### Search over biaxial strain in its plane for a chosen mean nearest-neighbour distance of VSe2 (single layer)

Goal: a mean nearest-neighbour distance of 2.5023 Å for VSe2 (single layer), within 0.0005 Å, by adjusting the biaxial strain in its plane. All runs use PBEsol in SIESTA 5.4.2. The workflow only runs at a fixed set of settings, so I can choose among 0, +0.5, +1 and +1.5 % and no other values.

My first run is at 0 % and gives 2.4919 Å.

At this point the result was too low. It is known that stretching a crystal usually moves its atoms apart, so the next run used +0.5 % and gave 2.4952 Å.

A straight line through the last two runs reaches the target at about +1.58 %. The nearest available setting is +1.5 %, which gives 2.5020 Å.

The search is complete after three runs, as the result falls within the tolerance.